The question for this part of the work was at what pressure the lattice parameter c of MgZnNi (Imma) comes to 6.6269 Å, within 0.0090 Å. We answered it with PBEsol calculations in VASP 6.6.1. The set of settings we were able to run comprises 0, 3, 6, 9 and 12 GPa and nothing else.

We began at 0 GPa and obtained 6.7702 Å. Since pressure usually shortens the lattice parameters, and the value found so far was too high, the search shifted to 3 GPa, where the result was 6.7173 Å. Following a straight line through the previous two results, we expected to meet the target at about 8.1 GPa. The closest available setting, 9 GPa, gave 6.6265 Å. This lies within the tolerance, so the search ended here after three runs.